# Finding the strain along [100] under uniaxial stress that gives SiGeO4 (Cmmm) a chosen volume per atom

At which strain along [100] under uniaxial stress does the volume per atom of SiGeO4 (Cmmm) reach 8.94 Å³, to within 0.01 Å³? We answer this with rigid-ion Morse calculations in LAMMPS. The set of possible settings is limited to -1.6, -0.8, 0, +0.8 and +1.6 %.

Our first run is at 0 %. It yields 8.87 Å³. Our value is too low. It is known that stretching a crystal usually gives it more volume. Following that, we try +0.8 % and obtain 8.90 Å³. A linear estimate from the last two runs puts the target near +1.87 %. We run at +1.6 %, the closest setting available, and get 8.94 Å³. This is within the tolerance, so the search ends here.